Which of these 14 single layers has an electron affinity of 4.4 eV, within 0.1 eV? We'll check them one by one, using PBEsol in VASP 6.6.1. Structures first, then these numbers. The structures were relaxed with PBE. The table below shows the band gap for each candidate. We have these from earlier calculations.

```json
[
  {"candidate": "ZrSn3S8", "band gap (eV)": 0.66},
  {"candidate": "Ga3TeSeS", "band gap (eV)": 1.61},
  {"candidate": "Sn2Se3S", "band gap (eV)": 0.75},
  {"candidate": "SiSeS", "band gap (eV)": 2.92},
  {"candidate": "HfSn2SeS5", "band gap (eV)": 0.52},
  {"candidate": "Mg2ZnCl6", "band gap (eV)": 4.66},
  {"candidate": "GaCuBr4", "band gap (eV)": 0.43},
  {"candidate": "GeS", "band gap (eV)": 1.57},
  {"candidate": "TlI", "band gap (eV)": 2.68},
  {"candidate": "WMoTe4", "band gap (eV)": 1.07},
  {"candidate": "InS", "band gap (eV)": 1.94},
  {"candidate": "NbMoS4", "band gap (eV)": 0.00},
  {"candidate": "Hf4Se7S", "band gap (eV)": 0.58},
  {"candidate": "GeSnBi4Te8", "band gap (eV)": 0.62}
]
```

For single layers, a larger band gap mostly goes with a smaller electron affinity. That is what earlier results show. So it guides our choice.

Start with HfSn2SeS5. It comes out at 5.7 eV.

That's above the target. We go for a larger band gap: InS, with 1.94 eV. Result: 3.8 eV.

The straight line through the last two results hits the target near 1.49 eV in band gap. Of the crystals left, GeS is nearest, with 1.57 eV. It comes out at 3.4 eV.

The rule of thumb didn't hold for GeS. Its result is further from the target. The band gap alone doesn't decide it. We carry on. As the result falls short of the target, we turn to a crystal with a smaller band gap, namely GeSnBi4Te8 (0.62 eV), which yields 4.4 eV.

This crystal fits. The search ends here.